Locating a wanted minimum direct gap among crystals that contain selenium

The task is to find which of 10 crystals that contain selenium has a minimum direct gap of 0.728 eV, to within 0.050 eV. Calculations with PBE in GPAW 26.7.0 give the minimum direct gap of one candidate at a time. The crystal structures rest on a relaxation with LDA, carried out before the present calculations.

Each candidate's mean atomic mass is known in advance, as the following table shows.

```
candidate        structure  mean atomic mass (u)
Zn2SeS                P3m1                  60.4
Cs2Zn2Sb2SeS5           Cm                  73.3
Be2Cd2SeS3            Pmm2                  52.2
HgPbTeSe              P3m1                 153.6
CdSe           zinc blende                  95.7
FeSe2                 Pnnm                  71.3
ZrHfSe4               Pmmn                  97.6
Cd2TeSe               P3m1                 107.8
Cs2Cd2Sb2SeS5           Cm                  81.1
CdSe              wurtzite                  95.7
```

The search draws on a trend among crystals that contain selenium: in earlier results, those with a higher mean atomic mass mostly show a smaller minimum direct gap. First in line is Be2Cd2SeS3, with a calculated minimum direct gap of 1.583 eV. The value lies above the target, and ZrHfSe4, with a higher mean atomic mass of 97.6 u, comes next. The calculation yields 0.224 eV. A straight line through the last two results puts the target at a mean atomic mass of about 80.8 u. Of the candidates left, Cs2Cd2Sb2SeS5 comes nearest with 81.1 u, and it gives 1.351 eV. Too high, so we pick a crystal with a higher mean atomic mass. The choice is CdSe (zinc blende), at 95.7 u, which gives 0.704 eV. This crystal is the one the search looks for, so the search ends.